**Target strain normal to the plane of WMoN2 (P-3m1): determination of the biaxial strain in the (0001) plane**

At which biaxial strain in the (0001) plane does the strain normal to the plane of WMoN2 (P-3m1) reach 0.577 %, within 0.100 %? Calculations with PET-OMat-S in UPET 0.3.1 answer this. The choice of setting is restricted to -2, -1, +1 and +2 %.

First run: +2 %, with -1.156 %.
The value so far is too low. Since a crystal that is stretched in a plane usually gets thinner across it, the next setting is -1 %, which gives 0.562 %.
The result is within the tolerance, so the search stops here, after two runs.